# Data on ZnS (zinc blende): lattice parameter a versus share of Zn replaced by Be

The search described below seeks the share of Zn replaced by Be at which ZnS (zinc blende) has a lattice parameter a of 5.4318 Å, within 0.0300 Å, with every run done with PBE in ABINIT 10.8.3. Runs are available at 0, 25, 50, 75 and 100 % and at no other settings, which means the setting in question can only be one of these.

The initial run is made at 100 % and gives 4.8788 Å.

With the first run placed at an extreme setting and its result too low, the remaining choices all lay on one side of it. The search therefore continued with 75 %, and the result there was 5.0235 Å.

A straight line through the last two runs reaches the target at about 4 %, so the nearest available setting, 0 %, is taken next and gives 5.4425 Å.

This satisfies the tolerance, and the search is complete.